At which thickness of a film with (110) faces does the surface energy of HfTaC2 (P4/mmm) reach 1.742 J/m², within 0.004 J/m²? To answer this, we ran PET-OMAD-S calculations in UPET. We only have calculations at 4.5, 6.8, 9 and 11.3 Å, so those are the settings to choose from.

A first calculation at 6.8 Å comes out at 1.794 J/m². This is too high. A single run can't tell us which way to move, so the next run is at 11.3 Å, giving 1.744 J/m². That is within the tolerance, so the search stops here.